## Tuning the density of KCr2TlF6 (Fm-3m) by biaxial strain in the (001) plane

Calculations with AM05 in SIESTA 5.4.2 are used to find at which biaxial strain in the (001) plane the density of KCr2TlF6 (Fm-3m) equals 5.18 g/cm³, within 0.01 g/cm³. Calculations are available only at 0, +1, +2 and +3 %.

The search begins at +3 %, which gives 5.11 g/cm³.

So far the value is too low. It is known that stretching a crystal usually lowers its density, and this points to +2 % as the next setting. The calculation there gives 5.17 g/cm³. This meets the target: at +2 % the value is 5.17 g/cm³, close enough to 5.18 g/cm³. The search took two runs.